The question is at which pressure the change in volume per atom of Ti2CN (R-3m) reaches -1.0 %, within 0.1 %. Calculations with GFN1-xTB in tblite answer it. Runs are available only at 2.5, 5, 7.5 and 10 GPa.

Starting at 10 GPa, the calculation gives -3.6 %. The starting setting was the most extreme one available. Its value fell short of the target. Settings on the far side do not exist, so the search moved the other way. With 7.5 GPa, the value is -2.8 %. A straight line through the last two results meets the target near 1.9 GPa. The run at 2.5 GPa gives -1.0 %. This is within the tolerance of the target, so the search stops.